For 16 films that contain niobium, the density of states near the Fermi level is computed one by one with PBE using GPAW, until a value of 0.68 states/eV per atom within 0.04 states/eV per atom is found.

Values of the mean nearest-neighbour distance are available for all candidates from earlier calculations. They are set out in the following table.

\begin{tabular}{lrrr}
\hline
candidate & crystal structure & film & mean nearest-neighbour distance (Å) \\
\hline
TiNbAl4(010) & Amm2 & 7.8 Å & 2.7229 \\
TaNbSe3(010) & P2\_1/m & 3.4 Å & 2.5248 \\
TaNbV3(110) & – & 8 Å, Nb at the surface & 2.5375 \\
TaNbSi(11-20) & P3m1 & 6.7 Å & 2.5096 \\
TiNbSi2Ge2(100) & C2 & 6.4 Å & 2.5877 \\
Nb2TeC(100) & Imm2 & 6.4 Å & 2.1758 \\
Ta2NbCo9(0001) & P-3m1 & 6.3 Å & 2.5214 \\
Nb2C(10-10) & – & 8 Å, Nb at the surface & 2.1484 \\
TaNb5P6(010) & Imm2 & 15.1 Å & 2.4990 \\
NbMo(110) & – & 9 Å, Nb at the surface & 2.7300 \\
TiTaNbC3(110) & I4mm & 4.4 Å & 2.1458 \\
Ti2NbN3(010) & Immm & 6.5 Å & 2.0747 \\
NbMnAs2(10-10) & P-3m1 & 6.2 Å & 2.5052 \\
TaNbSe8(100) & P422 & 6.0 Å & 2.4864 \\
NbV(100) & Cmmm & 8.0 Å & 2.5775 \\
TaNbC2(010) & C2/m & 4.7 Å & 2.1757 \\
\hline
\end{tabular}

In earlier results for films that contain niobium, the mean nearest-neighbour distance and the density of states near the Fermi level mostly rise together: a larger mean nearest-neighbour distance is accompanied by a higher density of states near the Fermi level. The choice of candidates follows this trend.

A first calculation is made for TiNbSi2Ge2(100), giving 0.56 states/eV per atom. Since the result is too low, a larger mean nearest-neighbour distance is required. The candidate TiNbAl4(010) (2.7229 Å) gives 0.69 states/eV per atom. The crystal looked for is thus identified, its result matching the target of 0.68 states/eV per atom.